### Finding the biaxial strain in the (0001) plane that gives Al2SbP (P3m1) the volume per atom I want

The question is at which biaxial strain in the (0001) plane the volume per atom of Al2SbP (P3m1) reaches 23.990 Å³, within 0.080 Å³, and PBEsol calculations in VASP are used to find it. Keep in mind that the available settings are limited to -4.5, -3, -1.5 and 0 %.

The first run, at 0 %, gives 24.587 Å³. Because stretching a crystal usually gives it more volume, a result that is too high points toward -1.5 %. Running that setting gives 24.036 Å³. This is close enough to the target of 23.990 Å³, and the search ends after two runs.